The task is to find the pressure at which NbB2 (P6/mmm) has a shear modulus of 228.8 GPa, within 0.9 GPa. The calculations use PBEsol in VASP. Results can be obtained at 0, 2, 4, 6 and 8 GPa only.

The search begins at 0 GPa, which gives 220.0 GPa. At the extreme setting of the first run, the value is too low. This leaves settings on one side only. The search moves to 4 GPa. It gives 228.7 GPa. The result is close enough to the target. No further runs are needed.